Tuning the mean nearest-neighbour distance of Al4SbAs3 (Amm2) by share of As replaced by P

Aim: find the share of As replaced by P at which Al4SbAs3 (Amm2) has a mean nearest-neighbour distance of 2.5234 Å (tolerance 0.0040 Å). Method: PBE, run in SIESTA. We are restricted to 0, 33.3, 66.7 and 100 %. Any other setting cannot be run.

Began at 66.7 % and got 2.4590 Å. Result below target, direction not yet known. A further run at 33.3 % gives 2.4798 Å.

Moving on in the same direction to 0 %, since the last step fell short, gives 2.5220 Å. This is close enough to 2.5234 Å, so the search ends here, after three runs.